Which of the 15 crystals of three elements reaches a bulk modulus of 188 GPa, within 7 GPa? We answer this by calculating candidates one at a time with PET-OMat-S+D3(BJ) in UPET 0.3.1. For each candidate, the mean nearest-neighbour distance is known from previous calculations, as listed below.

```
candidate  structure  mean nearest-neighbour distance (Å)
YIn5N6         P-3m1                                 2.35
ZnCdO2          P3m1                                 2.03
Sc4Te3S3          Cm                                 2.67
Zn2BeS3         P3m1                                 2.20
Si7SnC8          R3m                                 1.89
Ga8TeSe7        P3m1                                 2.48
Si3SnC4        P-43m                                 1.94
ZrHfS4          C2/m                                 2.54
Sc4InN5       I4/mmm                                 2.22
Mg5Te4Se         I-4                                 2.68
Zr2PtS6        P-31m                                 2.46
HgPbTe2          R3m                                 2.90
Al4GaAs5         R3m                                 2.45
As4P3I3           Cm                                 2.56
Ca6GeO8        Fm-3m                                 2.18
```

We let earlier results guide the search. For crystals of three elements, those with a larger mean nearest-neighbour distance have mostly shown a lower bulk modulus.

A first run for As4P3I3 yields 29 GPa.

This falls short of the target. A candidate with a smaller mean nearest-neighbour distance is needed, and Si7SnC8, with a mean nearest-neighbour distance of 1.89 Å, gives 200 GPa.

The last two results define a straight line that reaches the target at a mean nearest-neighbour distance of about 1.94 Å. Among those left, Si3SnC4 is closest (1.94 Å), and its result is 188 GPa.

This is within the tolerance, so this crystal is the one sought.